### Finding the biaxial strain in the (0001) plane that gives ZrHfVRe3 (P6_3mc) a target density

The task is to find the biaxial strain in the (0001) plane at which ZrHfVRe3 (P6_3mc) has a density of 13.800 g/cm³, to within 0.030 g/cm³. The calculations use PBE in VASP. Only -1.5, 0, +1.5 and +3 % can be chosen as settings for a run.

The first run, at 0 %, gives 14.188 g/cm³. So far the result is too high. We know that stretching a crystal usually lowers its density, and this tells us which side to move to. The next setting is +1.5 %, and it gives 13.985 g/cm³.

A straight line through the last two runs reaches the target at about +2.9 %. The nearest setting available is +3 %, and it gives 13.779 g/cm³. With this, we are within the tolerance of the target, and no further runs are needed.